Target: a density of 5.835 g/cm³ for Lu2Al8Co (P4/mmm), within 0.030 g/cm³. The setting varied is pressure, and each run is carried out with PBEsol in VASP 6.6.1. The workflow supports runs at the following settings only: 0, 3, 6 and 12 GPa.

Starting at 3 GPa gives a value of 5.704 g/cm³. At this point the result is too low. It is known that pressure raises the density, so the search moves to 12 GPa, obtaining 6.128 g/cm³.

The last two runs, joined by a straight line, point to about 5.8 GPa. Running at the nearest available setting, 6 GPa, gives 5.855 g/cm³. This meets the target of 5.835 g/cm³ within the tolerance, which concludes the search.